### Looking through crystals of space group P2_1/c for the target band gap

We search 12 crystals of space group P2_1/c for one with a band gap of 2.5 eV, give or take 0.2 eV, running HSE06@PBE in GPAW for one candidate at a time. We take structures that were relaxed beforehand with r2SCAN, not with the method of these calculations. The mean atomic mass is already known for every candidate:

```
candidate  mean atomic mass (u)
GeTe2O6                   47.09
GeSe2O6                   36.29
Mg3WO6                    35.27
KAuCl4                    62.98
K2SnCl6                   45.51
ZrHfO4                    55.62
KSb                       80.43
GeS2O6                    25.86
CsSb                     127.34
Sr2TaInO6                 56.70
Ba2ZrHfS6                 73.67
Ca2ZrSnS6                 48.25
```

The choice follows a trend from earlier results: in crystals of space group P2_1/c, the mean atomic mass and band gap mostly move in opposite directions, so a higher mean atomic mass points to a smaller band gap.

1. First candidate: Mg3WO6. Its band gap comes out at 5.0 eV.
2. That is too high, so we move to a crystal with a higher mean atomic mass: Ba2ZrHfS6, at 73.67 u. It gives 2.1 eV.
3. We fit a straight line to the last two results and find a mean atomic mass of about 68.37 u. Among the rest, KAuCl4 (62.98 u) is nearest. It gives 2.8 eV.

The search stops here after three runs. The results so far and the search rule put the wanted mean atomic mass between 62.98 u and 73.67 u, but none of the untried candidates falls in that range. The closest result is 2.8 eV for KAuCl4.